# Searching crystals that contain indium for a wanted shear modulus

Here we search among crystals. There are 12 crystals that contain indium to choose from. We want a shear modulus of 85.32 GPa (within 3.00 GPa). Each calculation uses MACE with MACE-MPA-0 and covers one candidate.

From earlier calculations, we have the following values of mean nearest-neighbour distance.

\begin{tabular}{lrr}
\hline
candidate & structure & mean nearest-neighbour distance (Å) \\
\hline
MgInAgSe3 & Cm & 2.6008 \\
ScAl2InO6 & R32 & 1.9773 \\
AlIn4SbP4 & Cm & 2.5340 \\
Mn3In2Ru3C2 & P4mm & 2.1833 \\
Ca2LiIn & Heusler & 3.3617 \\
AlGa2In2As5 & Cm & 2.5160 \\
ScAlGa4In2O12 & P1 & 1.9334 \\
Ta4InTe4Se4 & F-43m & 2.6263 \\
Sc4AlInN6 & Cmmm & 2.1793 \\
Zr12AlInCo2Sb2 & P-6 & 2.7993 \\
Al2InSb2As & Cm & 2.5880 \\
In3SbAsP & P3m1 & 2.6728 \\
\hline
\end{tabular}

We can use a trend seen in crystals that contain indium. Those with a larger mean nearest-neighbour distance mostly have a lower shear modulus. First up: Ca2LiIn. We get a shear modulus of 18.00 GPa. With the result below the target, the search moved to In3SbAsP, whose mean nearest-neighbour distance is smaller at 2.6728 Å, and obtained 18.84 GPa. Since the value is too low, a crystal with a smaller mean nearest-neighbour distance is chosen next. This is ScAl2InO6, with 1.9773 Å, and it gives 91.76 GPa. Above the target, so the next candidate should have a larger mean nearest-neighbour distance. Mn3In2Ru3C2, at 2.1833 Å, gives 86.49 GPa. We have found the crystal we were looking for. The search is over.